For CuPd (CsCl type), the pressure giving a density of 11.36 g/cm³ within 0.05 g/cm³ is sought by calculation (PBEsol, GPAW). Runs can be set up at 0, 5, 10 and 20 GPa. Intermediate settings are not possible.

The first calculation, at 0 GPa, yields 10.80 g/cm³. With the value too low, 5 GPa is taken next, since pressure raises the density. Obtained: 11.08 g/cm³. From a linear estimate through the last two points, the target lies at about 10.0 GPa. The nearest setting available is 10 GPa, which gives 11.33 g/cm³. That meets the target 11.36 g/cm³ within tolerance. Search stopped after three runs.